On the pressure at which MgF2 (rutile) attains a set shortest interatomic distance

Target: a shortest interatomic distance of 1.997 Å for MgF2 (rutile), within 0.004 Å, reached by adjusting the pressure. Each run is an r2SCAN calculation in the unnamed plane-wave code. Runs can be performed at the following settings only: -2, -1, 0 and 50 GPa.

The search begins at 0 GPa, which gives 1.982 Å. The value so far is too low. Since pressure usually brings the atoms closer together, −2 GPa was run next. It gave 1.999 Å. With this, the target of 1.997 Å is matched within the tolerance. The search ends here.